Question: which of 13 films that contain oxygen reaches an electron affinity of 3.835 eV, within 0.200 eV? I compute candidates one by one using AM05 in SIESTA. The geometries come from an earlier relaxation with r2SCAN.

Earlier calculations give the band gap of each candidate:

| candidate | crystal structure | film | band gap (eV) |
|---|---|---|---|
| Zn3SO2(110) | Cmc2_1 | 5.1 Å | 2.3 |
| ZrTiO4(010) | P2_1/m | 3.8 Å | 4.0 |
| GeSnO4(100) | I-4m2 | 3.9 Å | 2.3 |
| LiBO2(010) | P2_1/c | 6.6 Å | 5.7 |
| TiGeO4(001) | P2_1/c | 4.9 Å | 2.3 |
| Ba2YNbO6(110) | Fm-3m | 11.9 Å | 2.9 |
| LaLuO3(11-20) | P3m1 | 3.7 Å | 3.3 |
| SiO2(001) | C2/c | 3.4 Å | 4.9 |
| WO3(11-20) | P6/mmm | 12.4 Å | 0.6 |
| LiNbO3(11-20) | R3c | 5.1 Å | 3.5 |
| Y2Si2O7(010) | P2_1/c | 5.4 Å | 3.9 |
| SiGeO4(001) | P2_1/c | 9.4 Å | 2.6 |
| Ta2O5(010) | Pmmn | 19.5 Å | 0.9 |

Earlier results for films that contain oxygen show that those with a larger band gap mostly have a smaller electron affinity. I use this to guide the choice.

The search begins with Ta2O5(010), with an electron affinity of 4.514 eV. The result is above the target. Next is Zn3SO2(110), whose band gap is larger at 2.3 eV. It gives 3.913 eV. It matches the target of 3.835 eV, and I stop after two runs.